Which of these 13 crystals that contain carbon has a density of 11.9 g/cm³, within 0.3 g/cm³? We calculate the density for one candidate at a time, using PBEsol in Quantum ESPRESSO. For every candidate, the mean atomic mass is known in advance:

```
candidate   structure  mean atomic mass (u)
W2SiC            R-3m                   102
Ta2Mo2CN         P2/m                    97
HfTiNbC3         I4mm                    59
Ti2Mo2C3          R3m                    46
Ti2NbCN2         Immm                    38
ScGaCdC2        P-4m2                    50
TaC            P6_3mc                    96
Si3Ge4Sn2C        R3m                    62
WC           wurtzite                    98
Hf2Ti2C3N        R-3m                    63
TiNbCN         I4_1md                    42
Zr2Hf3C5         Immm                    78
VMoC2           P-3m1                    43
```

For crystals that contain carbon, a higher mean atomic mass mostly goes with a higher density, as earlier results show. That helps us decide which candidate to try. For Hf2Ti2C3N, the first one we try, the density is 9.5 g/cm³. To bring the value up, we go to a crystal with a higher mean atomic mass: Zr2Hf3C5, at 78 u. This gives 10.4 g/cm³. The value is below the target. We move to a higher mean atomic mass and pick TaC, with 96 u, which gives 11.7 g/cm³. We have found our crystal, so the search is finished.